### Exercise: setting the basal-plane Drude plasma energy of Zr2Ni (I4/mcm) by changing the pressure

The goal is to find the pressure that brings the basal-plane Drude plasma energy of Zr2Ni (I4/mcm) to 3.622 eV, with a tolerance of 0.010 eV. Each run is a PBEsol calculation in VASP 6.6.1. The settings you can choose from are 0, 1.5, 3 and 6 GPa, and nothing in between can be run.

Our first run is at 0 GPa. The result is 3.579 eV. Our first run sat at the end of the range of settings, and its value came out too low. Only settings on one side remain, so we try 1.5 GPa next, which gives 3.651 eV. The target of 3.622 eV sits between the results for 0 GPa and 1.5 GPa, but no setting lies between these two, and neither result is within the tolerance. The closest is 1.5 GPa, with 3.651 eV. A straight line through both results hits the target at about 0.9 GPa.